Biaxial strain in its plane as a control on the film height of TiSnS4 (single layer)

This search targets a film height of 2.92 Å, within 0.01 Å, for TiSnS4 (single layer). The variable is the biaxial strain in its plane, and PBE calculations in CP2K supply each value. Runs are available at 0, +1, +2 and +3 % and at no other settings.

The first run, at +2 %, gives 2.86 Å. The first value is too low, but the way up is not yet clear. A run at +3 % gives 2.83 Å.

Drawing a straight line through the two latest results puts the target near 0.0 %. At 0 %, the closest setting on offer, the result is 2.93 Å. The value now falls within the tolerance, which ends the search after three runs.